Among 11 crystals that contain sulfur, a crystal with a density of 3.54 g/cm³, within 0.10 g/cm³, was sought. The density was calculated for one candidate at a time with PET-OMat-S+D3(BJ) in UPET.

Known values of the mean atomic mass for the candidates are as follows.

<table>
<tr><th>candidate</th><th>mean atomic mass (u)</th></tr>
<tr><td>WSeS (R3m)</td><td>98</td></tr>
<tr><td>WMo3Se2S6 (P3m1)</td><td>68</td></tr>
<tr><td>Zn5Se2S3 (C2)</td><td>58</td></tr>
<tr><td>LaSF (P4/nmm)</td><td>63</td></tr>
<tr><td>CdS (R3m)</td><td>72</td></tr>
<tr><td>MgCd2HgTe2S2 (Cm)</td><td>96</td></tr>
<tr><td>Cs4Au6S5 (P31m)</td><td>125</td></tr>
<tr><td>W2Mo2Te3S5 (Cm)</td><td>92</td></tr>
<tr><td>CaMg2S3 (P-3m1)</td><td>31</td></tr>
<tr><td>Cd2HgS3 (Cmc2_1)</td><td>87</td></tr>
<tr><td>CsInS3 (P2_1/c)</td><td>69</td></tr>
</table>

For crystals that contain sulfur, earlier results indicate that the density tends to be higher when the mean atomic mass is higher. This was used to select the next candidate.

1. The first candidate is MgCd2HgTe2S2, with a density of 5.47 g/cm³.
2. Since the value exceeds the target, CsInS3 was taken next because of its lower mean atomic mass of 69 u. The result is 3.59 g/cm³.

For CsInS3, the calculated value of 3.59 g/cm³ meets the target, and the search ends after two runs.